Target: a maximum zone-centre phonon frequency without LO shift of 376.99 cm⁻¹, within 10.00 cm⁻¹, among 14 crystals of space group I4/mmm that contain molybdenum. Each candidate is calculated in turn with PET-OMAD-S in UPET. Each candidate's mean atomic mass is already available, as listed below.

| candidate | mean atomic mass (u) |
|---|---|
| TaMo2 | 124.3 |
| MoSi2 | 50.7 |
| Ba3Mo2O7 | 59.7 |
| Ti2MoN3 | 39.0 |
| W2Mo | 154.5 |
| TiMo2 | 79.9 |
| VMo4Si10 | 47.7 |
| Pd8Mo | 105.3 |
| Ti2MoCN2 | 38.6 |
| NbMo2 | 94.9 |
| Al3Mo2 | 54.6 |
| W4Mo3 | 146.2 |
| MoGe2 | 80.4 |
| WMo2 | 125.2 |

In crystals of space group I4/mmm that contain molybdenum, earlier results link a higher mean atomic mass mostly to a lower maximum zone-centre phonon frequency without LO shift. This trend guides which candidate comes next. The first candidate is MoGe2, with a maximum zone-centre phonon frequency without LO shift of 249.69 cm⁻¹. The result is too low. Next is VMo4Si10, whose mean atomic mass is lower (47.7 u), giving 418.77 cm⁻¹. A straight line through the last two results puts the target at a mean atomic mass of about 55.8 u. Of those left, Al3Mo2 comes nearest (54.6 u) and gives 374.21 cm⁻¹. The result is within tolerance, and the search ends with this crystal after three runs.